## Screening crystals that contain germanium by band gap

The goal is a crystal with a band gap of 2.1 eV, within 0.1 eV. The candidates are 11 crystals that contain germanium. We compute them one after another with r2SCAN+rVV10 in the unnamed plane-wave code. Earlier calculations give the mean nearest-neighbour distance of each candidate, as listed below.

```
candidate	mean nearest-neighbour distance (Å)
Ge3N2O3 (Cmcm)	1.885
Si5GeC6 (P3m1)	1.890
Sc2Ge2Se2S3 (P3m1)	2.632
ScGeSb3S7 (P3m1)	2.639
TiGe2O6 (C222)	1.739
MgGeSn4O6 (Pmm2)	2.077
MgGe2SnO5 (P3m1)	2.007
Sc2GeTe2S2 (Imm2)	2.576
Si4Ge5Pb2C (P3m1)	2.373
SrGeO3 (R32)	2.019
GeSO (P4/nmm)	2.239
```

In earlier results for crystals that contain germanium, a larger mean nearest-neighbour distance usually accompanies a smaller band gap. Candidates are chosen with this in mind. Our first candidate, MgGeSn4O6, yields 0.3 eV. The result is too low. We therefore pick a crystal with a smaller mean nearest-neighbour distance: TiGe2O6, at 1.739 Å. It gives 4.8 eV. By a linear estimate, the target corresponds to a mean nearest-neighbour distance of about 1.942 Å. Si5GeC6, at 1.890 Å, is the nearest remaining choice. It yields 2.1 eV. This crystal is therefore the one sought, and the search ends.